The task: find the strain along [001] under uniaxial stress at which LaNi2Ge2 (I4/mmm) has a uniaxial stress of 0.989 GPa, give or take 0.100 GPa. Each trial is a PBEsol calculation run in the unnamed plane-wave code. The available settings are limited to -1, -0.5, +0.5 and +1 %.

At -0.5 %, the first calculation gives -0.500 GPa. So far the result is too low. Here it helps that more stretching needs more tensile stress. Following that, we move to +1 %, which gives 0.995 GPa. That is within the tolerance of the target, so no further runs are needed.